Finding the share of C replaced by Si that gives C (diamond) a chosen lattice parameter a

For C (diamond), we look for the share of C replaced by Si at which the lattice parameter a comes to 5.57 Å, within 0.10 Å. Each run is a calculation with revPBE in GPAW. Calculations are available only at the following settings: 0, 50, 87.5 and 100 %.

A first run at 50 % yields 4.40 Å. This is too low, and a single run does not show which way to go. So a second run is made at 0 %. It gives 3.58 Å. The last step went the wrong way, so the next run is at 100 %, on the other side. It gives 5.50 Å. This lies close enough to the target, and we stop here.